The question here is which biaxial strain in the (001) plane brings the minimum direct gap of NaCuO (I4/mmm) to 1.48 eV, within 0.01 eV. We answer it with PBE calculations in VASP. Only -3.6, -2.4, -1.2 and 0 % are available as settings for the runs.

We start at 0 % and get 1.39 eV. The opening run sat at one end of the range of settings, and its value was too low. With only one direction left to explore, we move to -1.2 %, which produces 1.42 eV. A straight line through the last two runs reaches the target at about -3.6 %. The nearest available setting is -3.6 %, which gives 1.48 eV. This meets the target of 1.48 eV within the tolerance, so no further runs are needed. In all, the search took three runs.